Which of 12 crystals that contain aluminium has a shear modulus of 39.4 GPa, within 0.6 GPa? To find out, we calculate the shear modulus of one candidate after another with LDA in CP2K.

Previous calculations have established the volume per atom of each candidate. These values are collected here.

```
candidate,structure,volume per atom (Å³)
Al2InSb3,P3m1,30.09
AlGa2InSb4,Pm,29.31
AlGa4Sb5,Imm2,27.91
Al2GaIn3P6,P3m1,22.36
AlAs,Pa-3,20.45
Al4SbAs3,Pmm2,23.74
Al2GaAs2P,I-4m2,21.48
Al2GaAs3,P3m1,22.29
AlInS3,R32,19.08
AlIn2N3,Immm,11.07
Al4AsP3,P3m1,20.57
Al3Sb2P,Imm2,25.26
```

In earlier results for crystals that contain aluminium, crystals with a larger volume per atom were mostly found to have a lower shear modulus. This is taken into account when selecting the next candidate. Starting with Al2GaAs2P, we obtain a shear modulus of 46.0 GPa. To bring the value down, we go to a larger volume per atom. The candidate Al2GaIn3P6, at 22.36 Å³, gives 40.7 GPa. This is too high, so a crystal with a larger volume per atom is next: Al4SbAs3, whose volume per atom is 23.74 Å³. It gives 39.7 GPa. Since this is within the tolerance of the target, no further crystals need to be examined.